For Co2NiSi6 (I4/mmm), the strain along [100] under uniaxial stress giving a maximum zone-centre phonon frequency without LO shift of 399.28 cm⁻¹ within 0.50 cm⁻¹ is located with PBE calculations in the unnamed code. Computations were restricted to -2, -1, 0, +1 and +2 %.

The calculation at -1 % comes first and gives 395.06 cm⁻¹. Too low, but with one run the direction is unknown. A second run at -2 % gives 392.20 cm⁻¹. Wrong direction, so we turn to 0 %, on the other side, which gives 397.78 cm⁻¹. From a straight line through the last two results, the target lies at about +0.5 %. We run at +1 %, the nearest setting available, and obtain 400.35 cm⁻¹. The search ends without a match: 0 % and +1 % are adjacent settings whose results bracket 399.28 cm⁻¹, but both lie outside the tolerance. +1 % comes closest, at 400.35 cm⁻¹, and a straight line between the two results meets the target near +0.6 %.